The question here is at which pressure the band gap of Sr2ZrHfO6 (P4/mmm) reaches 3.539 eV, within 0.006 eV, and we answer it with RPBE calculations in SIESTA 5.4.2. These calculations start from structures that had already been relaxed with PBEsol. The settings open to us are 0, 2.5, 5 and 10 GPa, and no runs are possible in between.

Starting from 0 GPa, the result is 3.479 eV.

Since the extreme setting we began with gave a value that was too low, the search could only proceed in one direction. Running 2.5 GPa next gave 3.512 eV.

A linear estimate based on the last two runs suggests about 4.5 GPa, so the next run is at 5 GPa, which comes out at 3.542 eV.

This meets the tolerance, and the search is finished.

The table below lists every run described above, in the order they were carried out.

| pressure (GPa) | band gap (eV) |
|---|---|
| 0 | 3.479 |
| 2.5 | 3.512 |
| 5 | 3.542 |